Screening crystals of space group Cmmm for a given bulk modulus

Which of 14 crystals of space group Cmmm has a bulk modulus of 261.3 GPa, within 4.0 GPa? The bulk modulus is calculated with HSE06 in the unnamed plane-wave code, one candidate at a time.

The table below gives the mean nearest-neighbour distance of every candidate. These values come from earlier calculations.

```
candidate	mean nearest-neighbour distance (Å)
Al3Rh5	2.55
Al3Au5	2.72
Al3Pt5	2.59
CoIr2Sn3	2.66
AlMoO4	1.89
La4TeSO4	2.59
HfSnO4	2.07
InWO4	1.97
MnCd2Re5Ge4	2.61
Zn2CdCo6Si3	2.37
Co2IrSn3	2.61
InMoO4	1.97
GaMoO4	1.93
HfTi2N	2.10
```

In earlier results for crystals of space group Cmmm, the mean nearest-neighbour distance and the bulk modulus mostly move in opposite directions. A larger mean nearest-neighbour distance thus points to a lower bulk modulus. This guides the choice. The first candidate is InWO4. Its bulk modulus comes out at 219.9 GPa. The value falls short of the target. A smaller mean nearest-neighbour distance is called for. AlMoO4 has 1.89 Å and gives 259.9 GPa. The crystal matches the target within the tolerance. The search ends.